Tuning the lattice parameter c of Ni4Ir4Si5Ge3 (Pm) through the share of Ni replaced by Pd

The lattice parameter c of Ni4Ir4Si5Ge3 (Pm) depends on the share of Ni replaced by Pd. We look for the share of Ni replaced by Pd that gives 10.62 Å, within 0.02 Å. For this we run r2SCAN calculations in the unnamed plane-wave code. The runs are limited to 0, 25, 50, 75 and 100 %.

The first run is at 25 %. It gives 10.70 Å. The value is too high. To find the direction, we try 75 %. This gives 10.96 Å. Draw a straight line through the last two results. It meets the target near 10 %. The closest setting we can use is 0 %, which gives 10.63 Å. The result agrees with 10.62 Å within the tolerance. The search ends after three runs.